**Finding the biaxial strain in the (010) plane that gives CsCdI2Cl (Pmmm) the right density**

The question is which biaxial strain in the (010) plane gives CsCdI2Cl (Pmmm) a density of 4.57 g/cm³, within a tolerance of 0.01 g/cm³. Each step is a calculation with PBE, carried out in VASP 6.6.1. Because runs can only be performed at -1, -0.5, 0, +0.5 and +1 %, the question comes down to choosing among these settings.

Starting at 0 %, the calculation returns 4.53 g/cm³. So far the result is too low. Physics offers a guide here: stretching a crystal usually lowers its density. Following that hint, the next run uses -1 % and yields 4.59 g/cm³.

Fitting a straight line to the last two points puts the target near -0.67 %. At -0.5 %, the nearest setting available, the result is 4.56 g/cm³. This is within the tolerance of the target value, so no further runs are needed.